**Matching a target minimum direct gap among crystals that contain gallium**

Among 9 crystals that contain gallium, one with a minimum direct gap of 1.35 eV, within 0.04 eV, was sought. Candidates were calculated one after another with PBE+D3, using CP2K 2026.2.

The formation energy of each candidate, known from earlier calculations, was as follows.

```
candidate	structure	formation energy (eV/atom)
AlGa2SbAs2	I-4m2	-0.318
GaS	P-6m2	-0.786
AlGaIn2O6	P-6m2	-2.020
GaTe	P-6m2	-0.389
GaAlAs2	P3m1	-0.409
AlGaBP3	P3m1	-0.297
Al3Ga4As6P	I-4m2	-0.447
AlGaInN3	P3m1	-0.559
Al4GaAs5	Imm2	-0.475
```

Earlier results for crystals that contain gallium showed that those with a higher formation energy mostly had a smaller minimum direct gap, and this guided the choice of candidates. AlGaInN3 was calculated first. Its minimum direct gap was 0.67 eV. To raise the value, GaS was calculated next, its formation energy being −0.786 eV/atom and thus lower. The result was 1.34 eV. The result for GaS, 1.34 eV, met the target, so no further candidates were calculated.